To determine the biaxial strain in the (001) plane that gives VRh2Sn (I4/mmm) a density of states near the Fermi level of 0.883 states/eV per atom (within 0.004 states/eV per atom), I performed calculations with PBEsol in FLEUR MaX-R8.1. The atomic positions and cell shapes are those obtained by an earlier relaxation with r2SCAN. Calculations are available only at the following settings: -0.5, 0, +0.5 and +1 %.

A first calculation at 0 % yields 0.908 states/eV per atom. As the value is too high and its dependence on the setting is not yet known, I made a second run at -0.5 %. It gives 0.881 states/eV per atom.

This lies within the tolerance of the target, so I end the search here, after two runs. By interpolation, the setting that gives exactly 0.883 states/eV per atom lies near -0.463 %.